Calculations with GFN1-xTB, performed with tblite 0.8.0, are used to establish at which strain along [001] under uniaxial stress the transverse strain of TaWMo2S8 (Pmm2) comes to −0.111 % within 0.030 %. The settings open to calculation are restricted to -1.6, -0.8, +0.8 and +1.6 %.

The search is begun at −1.6 %, where 0.260 % is obtained. The value obtained so far is too high. Since a crystal that is stretched in one direction usually shrinks across it, the next run is made at +0.8 %, which gives −0.128 %. With this result the target of −0.111 % is reached within the tolerance, and the search is ended. Interpolated between the runs, the setting for exactly −0.111 % is about +0.695 %.